The aim here is to find the share of Zn replaced by Mg at which ZnF2 (rutile) has a density of 3.64 g/cm³ to within 0.09 g/cm³. We address this with PET-MAD-S 1.6+D3(BJ) in UPET 0.3.1. Runs are available at 0, 25, 50, 75 and 100 % and at no other settings.

The first run, at 25 %, gives 4.58 g/cm³. The result is above the target, but from one run the direction to take is unclear. A run at 0 % gives 5.00 g/cm³.

A straight line through the last two runs reaches the target at about 81 %. The nearest available setting is 75 %, which gives 3.69 g/cm³. The result falls within the tolerance, so this setting is the one we keep.